I sought the pressure at which the mean nearest-neighbour distance of SrSiSb (R3) reaches 2.752 Å within 0.001 Å, using PBEsol calculations in the unnamed plane-wave code. Calculations can be carried out only at the following settings: 0, 0.5, 1 and 1.5 GPa.

I began at 0 GPa and obtained 2.760 Å. The value obtained so far was too high. Since pressure usually brings the atoms closer together, I chose 1 GPa as the next setting, which gave 2.744 Å.

The last two runs, joined by a straight line, point to about 0.50 GPa. At 0.5 GPa, the closest available setting, I obtained 2.752 Å. The result agrees with the target within the tolerance, and the search was complete after three runs.